# Finding a given isotopically pure lattice thermal conductivity at 300 K among crystals that contain oxygen

Calculations with PBEsol in VASP 6.6.1 are used, one candidate at a time, to find which of 14 crystals that contain oxygen reaches an isotopically pure lattice thermal conductivity at 300 K of 16.63 W/(m K), allowing 1.00 W/(m K). Earlier calculations have already provided the transverse speed of sound of every candidate, summarised in the table that follows.

| candidate | transverse speed of sound (km/s) |
|---|---|
| MgAlInO4 (R3m) | 3.72 |
| NaTlO2 (R-3m) | 2.30 |
| GeSnO4 (Pmmm) | 3.89 |
| MgTiO3 (R-3) | 4.79 |
| Zr2SiGeO8 (I-4) | 4.13 |
| GeO2 (P3_221) | 2.43 |
| SrSnB2O6 (R-3) | 3.33 |
| Ba2AuClO2 (R-3m) | 1.53 |
| RbTlO2 (R-3m) | 1.93 |
| ZnO (rock salt) | 3.16 |
| MgZnO2 (R3m) | 3.17 |
| Zr3HfO8 (I-42m) | 3.23 |
| Ba2ZnWO6 (Fm-3m) | 2.84 |
| NaCoO2 (R-3m) | 4.27 |

The choice is guided by earlier results for crystals that contain oxygen, in which the transverse speed of sound and the isotopically pure lattice thermal conductivity at 300 K mostly rise together.

The calculation for NaCoO2, the first candidate, yields an isotopically pure lattice thermal conductivity at 300 K of 35.14 W/(m K). The value is too high, which points to a lower transverse speed of sound. The next choice, Ba2ZnWO6 at 2.84 km/s, yields 3.98 W/(m K). A linear estimate through the previous two points places the target at a transverse speed of sound near 3.42 km/s. Of the untried candidates, SrSnB2O6 with 3.33 km/s lies closest and comes out at 7.33 W/(m K). The value is too low, which points to a higher transverse speed of sound. The next choice, Zr2SiGeO8 at 4.13 km/s, yields 10.91 W/(m K). After four runs, the closest result remains that of Zr2SiGeO8, at 10.91 W/(m K). The search rule and the values obtained so far indicate that the wanted crystal has a transverse speed of sound between 4.13 km/s and 4.27 km/s, and as no untried candidate lies in that range, the search ends without a match.